The question is at which pressure the lattice parameter c of Ag2SnPbO4 (P-6m2) reaches 9.8026 Å, to within 0.0100 Å. Calculations with VASP at the r2SCAN level are used to answer it. Calculations are, however, available only at 0, 3, 6, 9 and 12 GPa, so the answer must be drawn from these settings alone.

The first run, at 12 GPa, gives 9.6814 Å. It is known that pressure usually shortens the lattice parameters. As the result obtained so far is too low, the search moves accordingly to 6 GPa, where the value is 9.7985 Å. This falls within the tolerance, and the search concludes after two runs.